Screening of crystals that contain scandium for a target minimum direct gap

Target: a minimum direct gap of 2.14 eV within 0.10 eV, among 13 crystals that contain scandium. Each candidate was calculated individually with LDA using Quantum ESPRESSO.

Earlier calculations give the following values of the formation energy for the candidates.

| candidate | structure | formation energy (eV/atom) |
|---|---|---|
| ScInN2 | P4/mmm | -1.11 |
| Sc2AlGaO6 | R3 | -3.34 |
| Sc2AlIn3N6 | C2/m | -0.99 |
| ScNbPb2O6 | Pmm2 | -2.62 |
| YSc2InN4 | R-3m | -1.65 |
| ScVPb2O6 | Amm2 | -2.49 |
| Sc2AlN3 | C2/m | -2.00 |
| Sc3In2N5 | Immm | -1.36 |
| YScInN3 | C2/m | -1.43 |
| LaScAl2O6 | R32 | -3.61 |
| Sc2InN3 | I4/mmm | -1.52 |
| ScGaN2 | Cm | -1.34 |
| La2ScAlO6 | P4/mmm | -3.71 |

Among crystals that contain scandium, a higher formation energy has mostly gone with a smaller minimum direct gap in earlier results, and the selection was made accordingly.

The search starts with YSc2InN4, which gives 1.45 eV. The value lies below the target. Sc2AlN3, whose formation energy is lower at -2.00 eV/atom, was calculated next and gives 1.18 eV. Against the rule of thumb, Sc2AlN3 lies further from the target. Other factors than the formation energy evidently matter. The search continues. Since the value falls short of the target, ScNbPb2O6 was taken next because of its lower formation energy of -2.62 eV/atom. The result is 2.29 eV. Connecting the last two results by a straight line gives a formation energy of about -2.54 eV/atom for the target. The next candidate, ScVPb2O6 (-2.49 eV/atom), gives 2.10 eV. The result matches the target of 2.14 eV within the tolerance, so this is the crystal sought.